Which of the crystals that contain phosphorus has the wanted minimum direct gap

Among 13 crystals that contain phosphorus, the aim is one with a minimum direct gap of 2.0 eV, within 0.1 eV. Candidates are calculated one after another with G0W0@PBE in VASP. Structure relaxation was done earlier, with PBEsol.

Each candidate's mean atomic mass is known beforehand and listed here.

| candidate | mean atomic mass (u) |
|---|---|
| Ga4SbAs2P (Pmm2) | 72.7 |
| B3PN2 (I-4m2) | 15.2 |
| AlGa2As2P (I-4m2) | 57.9 |
| B2AsP (P3m1) | 31.9 |
| AlGaPN (Cm) | 35.4 |
| Ga2B2PN3 (P3m1) | 29.3 |
| Ga2PN (Pmc2_1) | 46.1 |
| LaAlAsP (P3m1) | 67.9 |
| AlB2P3 (Imm2) | 23.6 |
| Mg3PH3 (Pm-3m) | 15.3 |
| Al4Sb3P (P-43m) | 63.0 |
| Ga3As2P (Imm2) | 65.0 |
| Al2GaP3 (P3m1) | 36.1 |

Among crystals that contain phosphorus, a higher mean atomic mass has mostly gone with a smaller minimum direct gap in earlier results. That guided the choice here.

The search begins with B2AsP, whose minimum direct gap is 3.2 eV.

That is too high, so the next candidate has a higher mean atomic mass: Al4Sb3P, at 63.0 u. It gives 1.4 eV.

A linear estimate through the last two results puts the mean atomic mass at about 52.6 u. The nearest remaining crystal, AlGa2As2P at 57.9 u, gives 2.1 eV.

So this crystal is the one that was wanted, and no further candidates need to be checked.